## On the strain along [010] under uniaxial stress required for a prescribed transverse strain of AlGa2As3 (Imm2)

For AlGa2As3 (Imm2), the strain along [010] under uniaxial stress is sought that yields a transverse strain of 0.409 %, with a tolerance of 0.040 %. Answers are obtained from PBEsol+D3(BJ) calculations carried out with VASP. Runs could be performed exclusively at -1.6, -0.8, +0.8 and +1.6 %, and no intermediate settings were considered.

The search starts at −0.8 % and returns 0.203 %.

The value obtained so far is too low. Since a crystal that is stretched in one direction usually shrinks across it, the next run used −1.6 %, which gave 0.399 %.

The value thus meets the target of 0.409 % within the stated tolerance, and the search ends here after two runs.